**Worked example: choosing among films with (10-10) faces that contain molybdenum by density of states near the Fermi level**

The task is to pick from 9 films with (10-10) faces that contain molybdenum the one whose density of states near the Fermi level comes within 0.01 states/eV per atom of 0.88 states/eV per atom. Calculations with PBEsol in the unnamed code are run for one candidate at a time.

From earlier calculations we have the mean nearest-neighbour distance for each candidate. These values are shown below.

| candidate | crystal structure | film | mean nearest-neighbour distance (Å) |
|---|---|---|---|
| Ta3Mo9P4N8(10-10) | – | 7 Å, P at the surface | 2.169 |
| Ti3Al2Mo(10-10) | P-3m1 | 3.9 Å | 2.634 |
| Ta3Mo9C4N8(10-10) | – | 7 Å, C at the surface | 2.102 |
| W2Mo(10-10) | CdI2 type | 7.7 Å | 2.572 |
| MoN(10-10) | P6_3/mmc | 12.3 Å | 2.116 |
| Ti3Mo3P2N4(10-10) | – | 7 Å, P at the surface | 2.146 |
| NbMoAs2(10-10) | P-3m1 | 11.5 Å | 2.507 |
| VMoN2(10-10) | P-3m1 | 4.8 Å | 2.011 |
| TaMo3N4(10-10) | P-3m1 | 12.3 Å | 2.127 |

The search is guided by a trend seen in earlier results for films with (10-10) faces that contain molybdenum. In these, the ones with a larger mean nearest-neighbour distance mostly have a higher density of states near the Fermi level as well.

First we calculate Ti3Al2Mo(10-10) and obtain a density of states near the Fermi level of 1.36 states/eV per atom. The value lies above the target, so the next candidate should have a smaller mean nearest-neighbour distance. We take Ta3Mo9P4N8(10-10), with 2.169 Å, and obtain 0.66 states/eV per atom. Since the result is too low, we choose NbMoAs2(10-10), whose mean nearest-neighbour distance of 2.507 Å is larger. The calculation gives 0.56 states/eV per atom. With NbMoAs2(10-10) the value moved the wrong way, which shows that the mean nearest-neighbour distance is not the only thing that matters. We carry on. We are below the target and therefore move to a larger mean nearest-neighbour distance. For W2Mo(10-10), at 2.572 Å, we find 0.88 states/eV per atom. This is the crystal we were looking for, and it took four runs to find it.